# Volume per atom of AlNi2Ag (P3m1) versus biaxial strain in the (10-10) plane: search for a target value

Target: a volume per atom of 13.17 Å³ for AlNi2Ag (P3m1), within 0.02 Å³. The biaxial strain in the (10-10) plane is varied, and each run is calculated with PBE in VASP. The available settings are limited to -3.6, -2.4, -1.2 and 0 %.

We start at 0 % and obtain 13.63 Å³. The result so far is too high. The search continues on the side indicated by the fact that stretching a crystal usually gives it more volume, with -1.2 % giving 13.47 Å³.

A straight line through the last two runs reaches the target at about -3.5 %. The nearest available setting, -3.6 %, gives 13.18 Å³. This lies within the tolerance, and the search is complete.

The table lists every run above in the order carried out.

| strain (%) | volume per atom (Å³) |
|---|---|
| 0 | 13.63 |
| -1.2 | 13.47 |
| -3.6 | 13.18 |